Determination of the share of O replaced by N that gives SnSiO4 (Cmmm) the required lattice parameter b

This section describes a search for the share of O replaced by N that brings the lattice parameter b of SnSiO4 (Cmmm) to 6.4204 Å, within 0.0030 Å. All runs use r2SCAN in the unnamed code. Calculations are available only at the following settings: 0, 3.12, 6.25 and 12.5 %.

Starting at 6.25 %, the value obtained is 6.4496 Å. The result lies above the target. To establish which way the value moves, a further run is made at 0 %. It yields 6.4220 Å. The deviation from 6.4204 Å is within the tolerance. The search is therefore complete after two runs.